## Lattice parameter b of ScAlGaInO6 (Cm) versus pressure: search for a target value

The aim is to find the pressure at which the lattice parameter b of ScAlGaInO6 (Cm) reaches 3.183 Å, within 0.002 Å. Calculations with PET-MAD-S 1.6 in UPET 0.3.1 are used. Only the settings 0, 2.5, 5 and 7.5 GPa are accessible to the calculations.

Starting at 5 GPa, the result is 3.156 Å.

The value so far is too low. Since pressure usually shortens the lattice parameters, the next setting is 2.5 GPa, which gives 3.169 Å.

A linear estimate from the last two runs gives about -0.2 GPa. The closest setting available is 0 GPa, which yields 3.184 Å.

This satisfies the target within tolerance, and the search ends.